# Finding the biaxial strain in the (0001) plane at which Si4SnC5 (P3m1) reaches the wanted mean nearest-neighbour distance

The question here is at which biaxial strain in the (0001) plane the mean nearest-neighbour distance of Si4SnC5 (P3m1) reaches 1.901 Å, within 0.001 Å. I answered it with PBEsol calculations in CP2K. Keep in mind that we can run it at -3.6, -2.4, -1.2 and 0 %, and at no other setting.

I started at 0 %, which gave 1.906 Å. The value so far is too high. Since stretching a crystal usually moves its atoms apart, the next setting belongs on the side that corrects this, so I tried -2.4 %, which gives 1.895 Å. A linear estimate from the last two runs gives about -1.1 %. The next run was therefore at -1.2 %, the nearest available setting, with a result of 1.901 Å. With 1.901 Å at -1.2 %, the target is met. In all, this took three runs.